## Search for a target density of states near the Fermi level among crystals that contain niobium

The search seeks, among 14 crystals that contain niobium, one with a density of states near the Fermi level of 0.45 states/eV per atom to within 0.03 states/eV per atom, calculating each candidate in turn with PBE in PySCF. The calculations use structures relaxed earlier with PBEsol.

The table lists the known mean atomic mass of every candidate.

```
candidate  structure  mean atomic mass (u)
NbSiC2        P6_3mc                 36.25
TaNbMo2      Heusler                116.44
NbSiAs        P4/nmm                 65.30
TaNbN           P3m1                 95.95
TaNbCo6        P-6m2                 78.43
NbN          WC type                 53.46
NbB             Cmcm                 51.86
NbSi2         P6_222                 49.69
Nb6AlPt         Pm-3                 97.44
Nb2GeSn        P-6m2                 94.29
NbC        NiAs type                 52.46
NbW             Cmmm                138.37
TaNbSi          P3m1                100.65
NbW2CN2        P-6m2                 83.44
```

For crystals that contain niobium, earlier results indicate that the density of states near the Fermi level mostly rises with the mean atomic mass: a higher mean atomic mass usually means a higher density of states near the Fermi level. This informs the selection. Starting with NbSiAs, the result is 0.19 states/eV per atom. Since the value is too low, NbW2CN2 follows, with its higher mean atomic mass of 83.44 u. The result is 0.30 states/eV per atom. From the last two results, a linear estimate gives a mean atomic mass of about 108.18 u. The closest candidate left is TaNbSi (100.65 u), which gives 0.47 states/eV per atom. The search ends here, as this crystal fulfils the requirement.